### Screening crystals that contain silver by minimum direct gap

The search covers 11 crystals that contain silver and seeks a minimum direct gap of 3.191 eV, within 0.060 eV. Each step is one AK13 calculation in VASP. The crystal structures were relaxed beforehand with r2SCAN.

Already known for every candidate is its mean atomic mass:

```
candidate   structure  mean atomic mass (u)
Al2AgAuO4       P-6m2                 52.85
NaCdAgSiS4        I-4                 49.95
BeAg2SnS4         I-4                 58.96
LiAl2AgO4       P-6m2                 29.10
LiCdAgSiS4        I-4                 47.94
CdCuAgSiS4        I-4                 55.02
ScAg2SbS4        P2/m                 63.84
GaAgO2           R-3m                 52.40
Al2CuAgO4       P-6m2                 36.17
CdAgAuSiS4        I-4                 71.70
ScAg2BiS4        P2/m                 74.74
```

For crystals that contain silver, a higher mean atomic mass has mostly gone with a smaller minimum direct gap in earlier results, and the choice follows this.

ScAg2BiS4 is calculated first and gives 1.745 eV.

Too low, so next a crystal with a lower mean atomic mass: LiCdAgSiS4, at 47.94 u. It gives 3.199 eV.

That is the crystal we were looking for, found after two runs.